### Searching among crystals that contain aluminium for a particular band gap

Using HSE06 in VASP, I searched 16 crystals that contain aluminium for a band gap of 4.286 eV, within 0.200 eV, one calculation at a time. The geometries were relaxed beforehand, using PBEsol.

Here is the mean atomic mass of each candidate, known in advance:

| candidate | structure | mean atomic mass (u) |
|---|---|---|
| Li2AlInTe4 | I-4 | 83.3 |
| GaAlN2 | P4/mmm | 31.2 |
| Al4Sb3P | P-43m | 63.0 |
| AlInO3 | R32 | 38.0 |
| MgZnAl4Se8 | F-43m | 59.2 |
| Al2O3 | Cmcm | 20.4 |
| AlGaIn2SbAs3 | Pmm2 | 84.1 |
| AlIn4As5 | I-4m2 | 86.1 |
| GaAl3As4 | Cm | 56.3 |
| AlIn3N4 | P3m1 | 53.4 |
| AlGaIn2S6 | P-6m2 | 51.9 |
| AlGa3SbP3 | R3m | 56.4 |
| AlGaIn4As5P | Cm | 80.1 |
| AlIn3O6 | R3 | 46.7 |
| AlSbAsP | Pmm2 | 63.7 |
| ScAl2N3 | Cm | 23.5 |

In earlier results for crystals that contain aluminium, a higher mean atomic mass is mostly paired with a smaller band gap. I used that pattern to decide which candidate to try.

1. I started with MgZnAl4Se8, which gives 2.561 eV.
2. The value is too low, so the next candidate has a lower mean atomic mass: AlInO3, at 38.0 u, giving 4.209 eV.

So AlInO3 it is, with 4.209 eV. That took two runs.